Selecting from crystals with the Heusler structure by density

Among 10 crystals with the Heusler structure, one with a density of 10.501 g/cm³, within 0.200 g/cm³, is sought. Candidates are calculated one at a time with revPBE in GPAW. For all candidates, the mean atomic mass is known in advance:

| candidate | mean atomic mass (u) |
|---|---|
| AlRu2Mo | 81 |
| SrCaCd2 | 88 |
| TiTaMo2 | 105 |
| AlFeCo2 | 50 |
| VAlFe2 | 47 |
| AlFe2Mo | 59 |
| TiTaCu2 | 89 |
| TiTaRu2 | 108 |
| Y2ZnHg | 111 |
| CdFeCo2 | 72 |

The choice is guided by earlier results for crystals with the Heusler structure, in which the density is mostly higher where the mean atomic mass is higher.

Starting with CdFeCo2, the result is 8.761 g/cm³. This result is too low, so a crystal with a higher mean atomic mass is taken next: TiTaCu2, with a mean atomic mass of 89 u. It gives 9.759 g/cm³. The last two results, joined by a straight line, point to a mean atomic mass of about 102 u. Of the remaining crystals, TiTaMo2, with 105 u, is closest and gives 10.534 g/cm³. This crystal matches the target, and the search ends here.